### Locating the biaxial strain in the (0001) plane that yields a desired Fermi velocity for VAl (WC type)

We determine the biaxial strain in the (0001) plane at which VAl (WC type) attains a Fermi velocity of 3.522 ×10⁵ m/s to within 0.004 ×10⁵ m/s, using WC in FLEUR MaX-R8.1. Prior relaxation of the structures used PBEsol. Runs can be carried out only at 0, +1.5, +3 and +4.5 %, with no intermediate settings.

At 0 %, the initial calculation yields 3.609 ×10⁵ m/s. The first run used a setting at one end of the available range and gave a value above the target, so only settings on one side remain. The next run, at +3 %, gives 3.582 ×10⁵ m/s.

The last step went in the right direction but not far enough, so +4.5 % is next. It gives 3.520 ×10⁵ m/s. This value falls inside the tolerance, which concludes the search.